# Screening crystals of space group P4mm for a prescribed net spin moment per atom

Among 11 crystals of space group P4mm, one is to be found whose net spin moment per atom equals 0.66 μB within a tolerance of 0.07 μB. The candidates are calculated one after another, with PBE in VASP. Earlier calculations provide the density of states near the Fermi level for every candidate, as given in the following table.

| candidate | DOS within 0.2 eV of the Fermi level (states/eV per atom) |
|---|---|
| ZnFeNiSn | 0.784 |
| Mn2Al2GaGe | 0.306 |
| KTaFeBiO6 | 0.375 |
| FeCoNiPd | 0.942 |
| Co2Cu2SbAs | 0.763 |
| FeCoNiPt | 0.898 |
| MnFe4Ni3Pt2 | 0.800 |
| Hf2Co3Pt3B2 | 0.574 |
| Na2Mn2BiAs | 0.618 |
| BaTiAl4Au4 | 0.591 |
| MnCo2Pt | 1.167 |

Earlier results for crystals of space group P4mm show a tendency for a higher density of states near the Fermi level to go with a larger net spin moment per atom, and this tendency guides the search. The first candidate is MnFe4Ni3Pt2, and its net spin moment per atom is found to be 1.72 μB. This is too high, so a crystal with a lower density of states near the Fermi level is taken next: KTaFeBiO6, whose density of states near the Fermi level is 0.375 states/eV per atom. It gives 0.38 μB. As the result is too low, Hf2Co3Pt3B2 is taken next, its density of states near the Fermi level of 0.574 states/eV per atom being higher. The calculation gives 0.05 μB. The result for Hf2Co3Pt3B2 has moved away from the target, contrary to the rule of thumb, so the density of states near the Fermi level is evidently not all that matters. The search is nevertheless continued. A value below the target calls for a crystal with a higher density of states near the Fermi level. The choice falls on ZnFeNiSn (0.784 states/eV per atom), which yields 0.61 μB. Since the target of 0.66 μB is met within the tolerance, this crystal is taken as the answer.